The task is to find, among 11 crystals of four elements, one with a minimum direct gap of 3.85 eV ± 0.10 eV. Candidates are calculated one after another with r2SCAN in the unnamed plane-wave code. The table below summarises the mean nearest-neighbour distance for each candidate, taken from earlier calculations.

| candidate | mean nearest-neighbour distance (Å) |
|---|---|
| ScAl2GaN4 (Pm) | 1.9160 |
| Mg2ZnCdO4 (Cm) | 1.9963 |
| Zn3Cd3Se2S4 (P3m1) | 2.4322 |
| CaAlAsO (P6_3mc) | 2.0759 |
| BaZr2SnO6 (Pmm2) | 2.1539 |
| Ba2ZrHfO6 (P4/mmm) | 2.2649 |
| Sr2ZrGeO6 (Fm-3m) | 2.0929 |
| NaLaZr2O6 (Fm-3m) | 2.2300 |
| Sn4TeSe2S5 (Cm) | 2.6336 |
| ZnCd4Te4Se (I-4m2) | 2.7378 |
| CaMgBiF (P4/nmm) | 2.6682 |

In earlier results for crystals of four elements, those with a larger mean nearest-neighbour distance mostly had a smaller minimum direct gap. This trend is used to decide which candidate to try next.

Mg2ZnCdO4 is calculated first, and its minimum direct gap is 1.68 eV. Because the last result falls short of the target, ScAl2GaN4 is taken next for its smaller mean nearest-neighbour distance of 1.9160 Å. Its result is 3.88 eV. The result matches the target of 3.85 eV within the tolerance, and this crystal is the one sought. The search ends after two runs.